Which of 10 crystals of space group R-3m that contain sulfur has a minimum direct gap of 2.04 eV, within 0.10 eV? We calculated the minimum direct gap with WC in Quantum ESPRESSO 7.5, one candidate at a time. Structural relaxation had been carried out beforehand using PBEsol. The mean atomic mass of each candidate is already known and is listed below.

```
candidate  mean atomic mass (u)
CsInS2                    77.96
RbBiS2                    89.64
RbLaS2                    72.12
Pb2SeS                   131.36
RbYS2                     59.62
Pb4SeS3                  125.49
AgBiS2                    95.24
RbScS2                    48.64
KBiS2                     78.05
NaInS2                    50.48
```

Earlier results establish a tendency within crystals of space group R-3m that contain sulfur: those with a higher mean atomic mass mostly have a smaller minimum direct gap. The candidates were chosen with this in mind. We began with RbScS2, for which the minimum direct gap is 2.45 eV. The value lies above the target. The next candidate, RbYS2, has a higher mean atomic mass of 59.62 u and gives 2.83 eV. Contrary to the rule of thumb, the result for RbYS2 moved away from the target, indicating that the mean atomic mass is not the only factor. With the value above the target, the search moved to KBiS2, a crystal with a higher mean atomic mass (78.05 u), which gives 1.69 eV. Linear estimation from the two most recent results points to a mean atomic mass of about 72.39 u. Among the remaining crystals, RbLaS2, with 72.12 u, is closest and gave 2.70 eV. Fitting a straight line to the last two points, the target corresponds to a mean atomic mass near 76.00 u. CsInS2, at 77.96 u, is the nearest candidate left and yields 1.95 eV. This crystal thus satisfies the target of 2.04 eV within the tolerance and is the one sought.